## Which of the crystals that contain tantalum has the wanted maximum zone-centre phonon frequency without LO shift

Question: which of 13 crystals that contain tantalum has a maximum zone-centre phonon frequency without LO shift of 353.71 cm⁻¹, within 30.00 cm⁻¹? We calculate the maximum zone-centre phonon frequency without LO shift with PBEsol in VASP, one candidate at a time.

Here is the volume per atom of each candidate, known from earlier calculations:

```
candidate	structure	volume per atom (Å³)
TaC	zinc blende	13.777
Ta2Al3Cu	R-3m	14.736
TaSi	rock salt	16.620
K2TaAsO6	Fm-3m	11.434
TaNbTe8	P422	28.679
TaNbW2Si8	Cmm2	13.889
NaTa2AgO6	R3	11.934
Ta2CoNi	Pmmm	13.743
Ta5NbN6	P-62m	11.236
HfTa2	cubic Laves	19.361
TaPdSi	P-62m	14.805
TaV3C4	Pm-3m	9.428
NaLiTa2O6	R32	11.296
```

In earlier results for crystals that contain tantalum, volume per atom and maximum zone-centre phonon frequency without LO shift mostly move in opposite directions: a larger volume per atom, a lower maximum zone-centre phonon frequency without LO shift. That tells us where to look.

First candidate: NaTa2AgO6. Its maximum zone-centre phonon frequency without LO shift comes out at 924.76 cm⁻¹. Since that is too high, we pick a crystal with a larger volume per atom, namely TaSi at 16.620 Å³. It gives 370.76 cm⁻¹. This is the crystal that was sought, with a value matching 353.71 cm⁻¹.